The question is at which strain along [001] under uniaxial stress the volume per atom of LiZnP (half-Heusler) reaches 15.194 Å³, to within 0.006 Å³. Calculations with Quantum ESPRESSO 7.5 at the PBEsol level are used to answer it. Calculations are, however, available only at -0.5, 0, +0.5 and +1 %, so the answer must be drawn from these settings alone.

A first calculation at 0 % produces 15.123 Å³.
It is known that stretching a crystal usually gives it more volume. As the result obtained so far is too low, the search moves accordingly to +1 %, where the value is 15.197 Å³.
As this is within the tolerance of the target, the search is complete, having required two runs in all.